Using PET-OMat-S in UPET 0.3.1, we calculate the shear modulus of 11 crystals that contain hafnium one by one until we find a value within 5.00 GPa of 58.83 GPa.

Earlier calculations give the following values of formation energy for the candidates:

| candidate | structure | formation energy (eV/atom) |
|---|---|---|
| HfSn5N8 | I-4 | -0.016 |
| HfTaNbC3 | P-3m1 | -0.753 |
| Zr3Hf3C2N2 | R-3 | -1.097 |
| Hf3InN4 | Pm-3m | -1.170 |
| ScZrHf2N | Cmcm | -0.731 |
| Zr7HfC8 | C2/m | -0.926 |
| HfCo6Si3Ge3 | P-6m2 | -0.465 |
| Hf2Pd | I4/mmm | -0.526 |
| Hf4Ti3C3N4 | I4mm | -1.427 |
| HfAg3 | Cu3Au type | 0.199 |
| HfTaSi8C10 | Cm | -0.114 |

We rely on a trend seen earlier for crystals that contain hafnium: where the formation energy is higher, the shear modulus is mostly lower. This helps decide which candidate comes next. The first candidate is Hf2Pd, and its shear modulus comes out at 43.16 GPa. The result falls short, so we pick ScZrHf2N, with a lower formation energy of -0.731 eV/atom. Its result is 62.02 GPa. This crystal meets the target of 58.83 GPa within the tolerance, so it is the one we were looking for, found after two runs.